At what share of Cd replaced by Sr would the density of CdO (rock salt) reach 5.2 g/cm³, within 0.2 g/cm³? Calculations with PET-OMAD-S in UPET 0.3.1 were used to find out. Only a fixed set of settings was available for the simulations: 0, 25, 50, 75 and 100 %.

At 75 %, the starting point, the result was 5.8 g/cm³. That was too high, and a single run could not show which way to go, so a second run followed at 100 %. It gave 5.1 g/cm³. That was close enough to 5.2 g/cm³, and the search ended after two runs. Between the runs, the precise target of 5.2 g/cm³ corresponded to roughly 96.4 %.